Calculations with PBE in VASP 6.6.1 are used to find the thickness of a film with (11-20) faces at which AlBPN (P3m1) has an ionisation energy of 5.29 eV, within 0.02 eV. The available settings are limited to 4.8, 6.3, 7.9 and 9.5 Å.

At 7.9 Å, a value of 5.21 eV is obtained in the first run. The value falls short of the target. Since the direction is not known from a single run, a second run is made at 9.5 Å, giving 5.04 eV. The direction of the last step was incorrect. A run on the opposite side, at 4.8 Å, gives 5.41 eV. The target lies between the results at 4.8 Å and 7.9 Å, so 6.3 Å is run next. It gives 5.29 eV. The result is close enough to 5.29 eV, so the search is ended. In total, four runs were made.